**A computational search of point defects in crystals that contain aluminium for a specified substitution energy**

The substitution energy is to be calculated, candidate by candidate, for 12 point defects in crystals that contain aluminium until one matches 5.5 eV within 0.1 eV. All runs use PET-OMat-S in UPET.

The table lists the change in volume per atom for every candidate, taken from previous calculations.

```
candidate   crystal structure                      defect  change in volume (%)
Al2Ga3InN6              P-4m2  Cd-doped, cell of 48 atoms                  0.26
Ti3VAl2C2                P3m1  Ta-doped, cell of 32 atoms                  0.35
Ga3AlN4                  P3m1  Ge-doped, cell of 32 atoms                  0.63
Al3BiO6                    R3  Ge-doped, cell of 40 atoms                 -1.72
TiAlCo2               Heusler  Ge-doped, cell of 32 atoms                  0.21
AlB2P3                 Cmc2_1  Hg-doped, cell of 72 atoms                  0.51
GaAlSb2                   R3m  Ge-doped, cell of 28 atoms                  0.52
Al6Ga                    R-3m  Fe-doped, cell of 28 atoms                 -2.49
AlInSbAs                  R3m   P-doped, cell of 28 atoms                 -0.86
ThAl2             cubic Laves  Ni-doped, cell of 24 atoms                 -1.82
AlAsN2O                    Cc  Cd-doped, cell of 30 atoms                  3.61
AlGa2SbAs2               P3m1  Si-doped, cell of 24 atoms                 -0.42
```

The choice of the next candidate follows a trend seen in earlier results for point defects in crystals that contain aluminium: a larger change in volume per atom mostly accompanies a higher substitution energy.

Starting with Ge-doped GaAlSb2, we obtain a substitution energy of 0.8 eV. This is too low, so a crystal with a larger change in volume per atom follows: Cd-doped AlAsN2O, with 3.61 %. It gives 5.5 eV. The search concludes with this crystal, which matches the target.